Among 11 crystals of three elements, which one comes to a maximum zone-centre phonon frequency without LO shift of 699.0 cm⁻¹, within 10.0 cm⁻¹? To find out, PET-OMat-S calculations are run in UPET 0.3.1, one crystal at a time. Here are the mean nearest-neighbour distances of all candidates, taken from earlier calculations.

| candidate | structure | mean nearest-neighbour distance (Å) |
|---|---|---|
| HfV2O6 | C2 | 1.8256 |
| TaMnFe | Amm2 | 2.4690 |
| FeCoC4 | R-3m | 1.9721 |
| CoPdSi2 | P2_1 | 2.4004 |
| HfMoN2 | P312 | 2.2360 |
| CaTi2S4 | Imma | 2.4152 |
| Sm2CuS4 | I4/mmm | 2.5148 |
| MoSnO4 | Cmmm | 2.0545 |
| B2SbAs | P-4m2 | 2.1624 |
| TaW3Si8 | Immm | 2.6380 |
| TbLuTe2 | R-3m | 3.0372 |

Among crystals of three elements, a larger mean nearest-neighbour distance has mostly gone with a lower maximum zone-centre phonon frequency without LO shift in earlier results. The search uses this to pick candidates.

First calculated: CoPdSi2, giving 352.7 cm⁻¹. Below the target. Next is HfV2O6, with a mean nearest-neighbour distance of 1.8256 Å, which is smaller. The calculation gives 948.4 cm⁻¹. A linear estimate through the last two points gives a mean nearest-neighbour distance of about 2.0662 Å. The remaining crystal closest to that is MoSnO4, at 2.0545 Å. It comes out at 694.1 cm⁻¹. The result is within the tolerance. This is the crystal we were searching for.